Workflow record: energy above the undeformed crystal of MoTe2 (P6_3/mmc) controlled by isotropic strain

The aim was to find the isotropic strain at which the energy above the undeformed crystal of MoTe2 (P6_3/mmc) reached 21 meV/atom, within 2 meV/atom. Calculations with PBE+D3(BJ) in the unnamed plane-wave code were used to answer this. Runs were possible only at the following settings: -3, -2.4, -1.8, -1.2 and -0.6 %.

The search began at -3 %, which gave 36 meV/atom. The current value was too high, and the energy rises as the crystal is deformed further. Accordingly, -2.4 % was chosen as the next setting. Its run gave 22 meV/atom. The result lay close enough to the target of 21 meV/atom, so the search stopped here.